Using SCAN in VASP, I searched for the biaxial strain in the (001) plane at which the minimum direct gap of Mg2VInO6 (Cc) equals 2.422 eV, within a tolerance of 0.020 eV. The calculations used crystal structures that had previously been relaxed with r2SCAN. As it stands, we can compute results at 0, +1, +2 and +3 % and at no other settings.

At +3 %, the first calculation gave 2.068 eV. +1 % was tried next, because the first run, made at the end of the range of settings, gave a value that was too low and left candidates on one side only. It gave 2.311 eV. Drawing a straight line through the last two results, one arrives at about +0.1 %. The closest setting available is 0 %, and it gave 2.417 eV. With 2.417 eV at 0 %, the target of 2.422 eV is met, after three runs.

The following table summarises each run in turn, from first to last.

| strain (%) | minimum direct gap (eV) |
|---|---|
| 3 | 2.068 |
| 1 | 2.311 |
| 0 | 2.417 |